## Search over biaxial strain in the (11-20) plane for a target volume per atom in Al5Co2 (P6_3/mmc)

For Al5Co2 (P6_3/mmc) we set out to find the biaxial strain in the (11-20) plane at which its volume per atom reaches 13.293 Å³, within 0.020 Å³, by calculation with r2SCAN in VASP 6.6.1. Our runs are restricted to -0.8, 0, +0.8 and +1.6 %, which means any answer must come from among these points.

We began at 0 % and obtained 13.439 Å³. Since stretching a crystal usually gives it more volume, and the value found so far was too high, the search shifted to -0.8 %, where the result was 13.293 Å³. Since this is within the tolerance, the search was complete.